Using PBE in VASP 6.6.1, we searched for the share of Co replaced by Ni at which Co5Cu (Cm) has a net spin moment per atom of 0.998 μB, within 0.060 μB. Only 0, 20, 60, 80 and 100 % are available as settings for the runs.

The run at 20 % gives 1.191 μB. This is too high. To find the direction, we made a second run at 0 %, which gives 1.348 μB. A straight line through the last two runs reaches the target at about 45 %. The nearest available setting is 60 %, which gives 0.875 μB. No setting met the tolerance. The target of 0.998 μB lies between the results for 20 % and 60 %, which are neighbouring settings, but neither result is close enough. The closest is 60 %, with 0.875 μB. A straight line between the two results reaches the target at about 44 %.